To find the pressure that brings the mean nearest-neighbour distance of BAsO4 (I-4) to 1.5082 Å (within 0.0007 Å), I ran a series of PET-OMat-S calculations with UPET. For this one, runs can be done at 0, 3, 6 and 9 GPa and nowhere in between.

A first calculation at 6 GPa comes out at 1.5115 Å. At this point the result is too high. The physics helps here: pressure usually brings the atoms closer together. So 9 GPa is the sensible next step, and it returns 1.5079 Å. That meets the target within the tolerance, and the search ends here.